The question is which of 10 crystals that contain silicon reaches an effective electron mass of 1.39 mₑ, within 0.04 mₑ. Each candidate is calculated in turn, with PBEsol in Quantum ESPRESSO 7.5. Table: minimum direct gap for each candidate, from earlier calculations.

| candidate | structure | minimum direct gap (eV) |
|---|---|---|
| ZrHfSiGeO8 | I-4m2 | 4.9 |
| Na2CaSiO4 | I-42m | 4.5 |
| ZnSiO3 | Pnma | 3.8 |
| Si4GeSnN8 | Pm | 2.8 |
| SiS2 | P6_222 | 2.0 |
| Si4GePbN8 | F-43m | 1.9 |
| HfPtSi | half-Heusler | 2.1 |
| ZrSi3Ge2N8 | Pm | 2.6 |
| Zr3Si2O10 | C2/m | 2.9 |
| TiSi2GeO8 | P3m1 | 4.7 |

The choice uses a trend seen before in crystals that contain silicon. Crystals of this kind with a larger minimum direct gap mostly have a larger effective electron mass. Run 1 is for Si4GePbN8. It gives 0.20 mₑ. Below the target. Next candidate: Zr3Si2O10, with a larger minimum direct gap of 2.9 eV. Result: 1.38 mₑ. This is the crystal we were looking for. No further candidate is needed.